## Target band gap for AlBPN (P-6m2): search over the pressure

Sought is the pressure at which AlBPN (P-6m2) has a band gap of 0.705 eV (within 0.007 eV). Calculations with PBE+D3(BJ) in VASP are used for this. Only the settings 0, 1, 2 and 4 GPa can be used for the runs.

First, 1 GPa is tried. This gives 0.739 eV. The value is too high. Since the direction is not yet known, 0 GPa is tried next, and 0.775 eV is obtained. From a straight line through the last two results, the target is expected near 1.9 GPa. The run is made at 2 GPa and gives 0.705 eV. Since the tolerance is satisfied, the search stops at this point, after three runs.